The mean nearest-neighbour distance of ZrHfCN (P-6m2) is to be brought to 2.2774 Å, within 0.0020 Å, by choosing the biaxial strain in the (0001) plane. PBE calculations in Quantum ESPRESSO are used. Calculations are available only at -3, -2, -1 and 0 %.

The first run is made at 0 %. The result is 2.2886 Å. So far the value was too high. The search moved to -1 % because stretching a crystal usually moves its atoms apart. This run gave 2.2775 Å. The result lies within the tolerance. No further runs were needed.